Tuning the lattice parameter b of AlIn2As3 (Pm) through the share of In replaced by Ga

At which share of In replaced by Ga does the lattice parameter b of AlIn2As3 (Pm) reach 4.159 Å, within 0.010 Å? Calculations with r2SCAN in VASP are used to find out. Only the settings 0, 25, 50, 75 and 100 % can be computed.

A first calculation at 0 % yields 4.213 Å. A value too high at the extreme setting leaves settings on one side only. Of these, 50 % comes next. Its result is 4.112 Å. The last two runs, joined by a straight line, meet the target near 27 %. Of the available settings, 25 % is closest. It gives 4.165 Å. The search ends here, after three runs. The result is within the tolerance.